Finding the biaxial strain in the (001) plane that gives AlInAs2 (P-4m2) a target density

The question here is which biaxial strain in the (001) plane brings the density of AlInAs2 (P-4m2) to 4.521 g/cm³ within 0.006 g/cm³, and we address it with SevenNet-l3i5 in SevenNet 0.13.0. Only the settings -1, 0, +1 and +2 % were available for the calculations, and any answer must be drawn from them.

The search opens with a run at 0 %, which gives 4.562 g/cm³. The value so far was too high. Because stretching a crystal usually lowers its density, the next run used +1 %, which gave 4.522 g/cm³. This lies within the tolerance, so the search ends here.